For TiCd2SnO6 (R3), the biaxial strain in the (0001) plane is sought at which the minimum direct gap equals 2.850 eV within a tolerance of 0.010 eV. The calculations are done with r2SCAN in VASP 6.6.1. Runs are possible at -1, 0, +1 and +2 %, and at no intermediate or other setting.

The initial calculation at 0 % yields 2.940 eV.

The result lies above the target, and one run alone does not indicate the direction of change. A second run at +1 % gives 2.854 eV.

This is within the tolerance, and the search ends here.